At which biaxial strain in the (001) plane does the density of NiSi (Pnma) reach 5.854 g/cm³? We allow a tolerance of 0.008 g/cm³ and find the answer with MACE-MPA-0 calculations in MACE. The settings available to us are limited to 0, +0.8, +1.6 and +2.4 %, so the search has to stay within these values.

As a starting point we choose +2.4 %, and the calculation gives 5.840 g/cm³. At this point the result is too low. Here a basic fact helps us: stretching a crystal usually lowers its density. Following it, we choose +0.8 % for the next run and obtain 5.922 g/cm³. Since the target is between what we found at +0.8 % and at +2.4 %, we next run at +1.6 %, which sits between these settings. The result is 5.880 g/cm³. Here no available setting gives the target. The neighbouring settings +1.6 % and +2.4 % give results on either side of 5.854 g/cm³, yet both fall outside the tolerance. The nearest result comes from +2.4 %, which gives 5.840 g/cm³. If we draw a straight line between the two results, it meets the target at about +2.12 %.